Which thickness of a film with (001) faces gives ScC (rock salt) a mean nearest-neighbour distance of 2.3179 Å? A deviation of up to 0.0006 Å is accepted. The mean nearest-neighbour distance is calculated with r2SCAN in the unnamed plane-wave code. Runs are possible only at 4.6, 9.3, 13.9 and 18.5 Å.

A first calculation at 13.9 Å gives 2.3101 Å. The value is too low, and one point gives no direction. A second run at 4.6 Å gives 2.3053 Å. The step went the wrong way. A run at 18.5 Å, on the opposite side, gives 2.3182 Å. This is within the tolerance. The search ends.